Using PBEsol in the unnamed plane-wave code, we seek the biaxial strain in the plane normal to [111] for which the volume per atom of VN (rock salt) comes to 8.35 Å³, allowing a tolerance of 0.01 Å³. Runs were possible at -1.27, 0, +0.3 and +0.48 % and at no other settings, which limits the question to these points.

The first run, at 0 %, gives 8.46 Å³.

The value so far was too high. Because stretching a crystal usually gives it more volume, the next run used -1.27 %, which gave 8.35 Å³. This meets the target of 8.35 Å³ within the tolerance, and the search stops.